WN (WC type): adjusting share of N replaced by P to reach a required density

In this example, runs with r2SCAN in VASP are made at different settings of share of N replaced by P until the density of WN (WC type) lies within 0.2 g/cm³ of 13.1 g/cm³. The admissible settings are 0, 33.3, 66.7, 83.3 and 100 %, and no values between them are computed.

We begin at 0 %, which yields 16.0 g/cm³.

An extreme setting was used first, and the value it produced is above the target. Because no setting lies further out, the search proceeds inward to 66.7 %, which gives 13.2 g/cm³.

The result lies within the tolerance of the target value, and the search stops after two runs.